We search 13 films with (110) faces for an electron affinity of 1.014 eV, within 0.100 eV, running PBEsol in VASP 6.6.1 on a single candidate at each step.

Earlier calculations give the band gap of each candidate, as listed below.

<table>
<tr><th>candidate</th><th>crystal structure</th><th>film</th><th>band gap (eV)</th></tr>
<tr><td>CsI(110)</td><td>rock salt</td><td>13.5 Å</td><td>3.49</td></tr>
<tr><td>Sr2SnO4(110)</td><td>Cmce</td><td>10.4 Å</td><td>2.22</td></tr>
<tr><td>Si2N2O(110)</td><td>–</td><td>9 Å, N at the surface</td><td>3.62</td></tr>
<tr><td>Li3ICl2(110)</td><td>I4/mmm</td><td>5.5 Å</td><td>5.11</td></tr>
<tr><td>MgSiN2(110)</td><td>I-42d</td><td>9.8 Å</td><td>2.63</td></tr>
<tr><td>SiO2(110)</td><td>C222_1</td><td>13.0 Å</td><td>1.63</td></tr>
<tr><td>C(110)</td><td>diamond</td><td>22.7 Å, H-capped</td><td>1.97</td></tr>
<tr><td>CsCl(110)</td><td>CsCl type</td><td>14.4 Å</td><td>4.49</td></tr>
<tr><td>Mg3BN3(110)</td><td>P4/mmm</td><td>10.9 Å</td><td>0.39</td></tr>
<tr><td>AlGaInP3(110)</td><td>C222_1</td><td>5.3 Å</td><td>1.04</td></tr>
<tr><td>InAs(110)</td><td>–</td><td>11 Å, As at the surface</td><td>0.63</td></tr>
<tr><td>GeSn(110)</td><td>zinc blende</td><td>10.8 Å, H-capped</td><td>0.46</td></tr>
<tr><td>LaTaN2O(110)</td><td>Fmmm</td><td>8.4 Å</td><td>1.09</td></tr>
</table>

The search draws on earlier results for films with (110) faces, which show that a larger band gap mostly comes with a smaller electron affinity.

1. A calculation on LaTaN2O(110) opens the search and returns 3.632 eV.
2. This is too high, so the next candidate has a larger band gap: CsCl(110), at 4.49 eV. It gives 0.956 eV.

This crystal matches the target of 1.014 eV, so no further candidate is needed.